The question is which of 12 crystals that contain lead has a density of 13.72 g/cm³, within 0.30 g/cm³. It is answered by calculating the density of the candidates one by one, with SCAN in GPAW 26.7.0.

Before the search is started, the mean atomic mass is known for every candidate, as shown below.

```
candidate          structure  mean atomic mass (u)
Ru4SiPb3                  R3                 131.7
KPbCl3      cubic perovskite                  70.5
YPb3              Cu3Au type                 177.6
HfPbO3      cubic perovskite                  86.7
HfSiGePbO8               P-1                  51.2
LaSnPb2               P4/mmm                 168.0
KPbBr3      cubic perovskite                  97.2
Si3Ge4Pb                P3m1                  72.7
PbTe               rock salt                 167.4
PtPb2               fluorite                 203.2
PbTiO3      cubic perovskite                  60.6
NaPb3             Cu3Au type                 161.1
```

Earlier results for crystals that contain lead show that those with a higher mean atomic mass mostly have a higher density. This is used to guide the choice of the next candidate.

The first candidate is HfPbO3, for which a density of 10.28 g/cm³ is obtained.

The value is too low. The next candidate is therefore Ru4SiPb3, whose mean atomic mass of 131.7 u is higher, and 12.55 g/cm³ is found for it.

If a straight line is drawn through the last two results, the target is expected at a mean atomic mass of about 154.9 u. The closest candidate left is NaPb3 (161.1 u), for which 9.35 g/cm³ is obtained.

The rule of thumb does not hold for NaPb3: its result has moved away from the target. Other factors besides mean atomic mass must play a part, and the search is continued. A higher mean atomic mass should bring the value up, so PtPb2 is chosen, with 203.2 u. Its result is 13.52 g/cm³.

The crystal that was sought has thus been found.